The task is to find which of 15 films that contain gallium has a surface energy of 1.964 J/m², to within 0.040 J/m². We work through the candidates one by one. The calculations use PET-OMat-S+D3(BJ) in UPET. Below is the mean nearest-neighbour distance of each candidate. These numbers are from earlier calculations.

| candidate | crystal structure | film | mean nearest-neighbour distance (Å) |
|---|---|---|---|
| Al2Ga3P5(100) | I-4m2 | 3.9 Å | 2.306 |
| SrAlGaSe4(101) | P4/nbm | 12.0 Å | 2.478 |
| GaInN2(100) | Pmn2_1 | 10.2 Å | 1.973 |
| Al2Ga2InSb5(11-20) | R3m | 6.6 Å | 2.686 |
| CsGaS2(001) | C2/c | 5.5 Å | 2.513 |
| AgGaS2(110) | I-42d | 8.2 Å | 2.306 |
| Al2GaAs3(010) | Imm2 | 12.1 Å | 2.444 |
| GaIn4AsP4(010) | Cm | 4.1 Å | 2.452 |
| Al2Ga3Sb5(11-20) | R3m | 8.7 Å | 2.660 |
| Ga2O3(100) | C2/m | 12.1 Å | 1.880 |
| GaSb(110) | zinc blende | 4.3 Å | 2.630 |
| AlGaO3(11-20) | R3c | 9.9 Å | 1.862 |
| AlGaInP3(010) | Cm | 8.0 Å | 2.375 |
| AlGa3As2P2(010) | Cm | 7.9 Å | 2.371 |
| GaIn5As6(010) | Cm | 19.4 Å | 2.575 |

Among films that contain gallium, a larger mean nearest-neighbour distance mostly goes with a lower surface energy. This is known from earlier results. It guided my choice.

The search begins with Ga2O3(100). Its surface energy is 0.727 J/m². Since the result is too low, we look for a smaller mean nearest-neighbour distance. AlGaO3(11-20) has 1.862 Å. Its result is 1.961 J/m². The value is close enough to 1.964 J/m². This crystal is the answer.